For Ni3N (P6_322), the biaxial strain in the (0001) plane yielding a volume per atom of 9.69 Å³ to within 0.02 Å³ is sought. PET-OMat-S calculations with UPET 0.3.1 are used for this purpose. The search was confined to the discrete settings -2, -1, 0, +1 and +2 %.

The first run, at 0 %, gives 9.84 Å³. The current value was too high. Given that stretching a crystal usually gives it more volume, a run at -2 % was carried out, and 9.69 Å³ was found. The result falls within the tolerance, and the search was terminated at this point.